## Finding the biaxial strain in the (100) plane that gives NbAlO4 (Pnc2) a target mean nearest-neighbour distance

Target: a mean nearest-neighbour distance of 1.9026 Å for NbAlO4 (Pnc2), within 0.0008 Å. I vary the biaxial strain in the (100) plane and calculate with MACE-MPA-0, using MACE. My choice is limited to -2.25, -1.5, -0.75 and 0 %.

I start at 0 %. It gives 1.9046 Å. The value so far is too high. Since stretching a crystal usually moves its atoms apart, I moved to -1.5 %, which gave 1.8967 Å. The target sits between the results at -1.5 % and 0 %. So I run -0.75 %. Result: 1.9008 Å. There is no setting to report. The target sits between the results for the adjacent settings -0.75 % and 0 %, and neither is close enough. Of the two, -0.75 % is closer (1.9008 Å). On a straight line between them, 1.9026 Å corresponds to about -0.39 %.